We search among 8 crystals of space group R3m for one with a minimum direct gap of 2.7 eV within 0.2 eV, computing one candidate at a time with HSE06 in VASP 6.6.1. Earlier calculations give the volume per atom for every candidate, as the following table shows.

| candidate | volume per atom (Å³) |
|---|---|
| MgCd3Se2S2 | 26.513 |
| Sc2CdO4 | 13.378 |
| InAsO3 | 15.655 |
| MgHg3Se2S2 | 26.903 |
| In4CdP4S | 25.671 |
| GaBN2 | 8.541 |
| Ge3PbTe4 | 30.444 |
| InCdAsTe | 31.538 |

Among crystals of space group R3m, a larger volume per atom has mostly gone together with a smaller minimum direct gap in earlier results, and the search makes use of this. Candidate one is InCdAsTe, which yields 0.4 eV. Since the result is too low, we go to a smaller volume per atom: In4CdP4S, at 25.671 Å³, gives 1.3 eV. From a linear estimate through the last two points, the target lies at a volume per atom of about 16.545 Å³. InAsO3, at 15.655 Å³, comes closest and returns 4.9 eV. After three runs, we stop the search. Judging from the results and the rule that guides the search, the wanted crystal has a volume per atom between 15.655 Å³ and 25.671 Å³. No remaining candidate has a volume per atom in this interval. Of the computed crystals, In4CdP4S comes closest, with 1.3 eV.